**GaSb (zinc blende): finding the thickness of a film with (110) faces that gives the wanted mean nearest-neighbour distance**

Here we look for a thickness of a film with (110) faces that brings the mean nearest-neighbour distance of GaSb (zinc blende) to 2.6124 Å. The tolerance is 0.0002 Å. The runs use LDA in CP2K. Pick from 4.3, 8.6, 13 and 17.3 Å. Those are the only settings we can run.

The first try is at 8.6 Å, and it gives 2.6117 Å.

We are below the target, but one run gives no direction. The second run, at 13 Å, gives 2.6123 Å. That falls within the tolerance. We are done after two runs.